### Finding the pressure that gives MgF2 (rutile) its wanted density

For MgF2 (rutile), we search for the pressure that yields a density of 3.134 g/cm³ within 0.010 g/cm³, running PET-OMAD-S calculations in UPET 0.3.1. We restrict the runs to 0, 3, 6 and 9 GPa, and no intermediate settings are computed.

The search starts at 3 GPa, where the result is 3.231 g/cm³. The search now has a value that is too high. Because pressure raises the density, it turns to 0 GPa, and this run produces 3.139 g/cm³. The value now falls within the tolerance, which ends the search after two runs.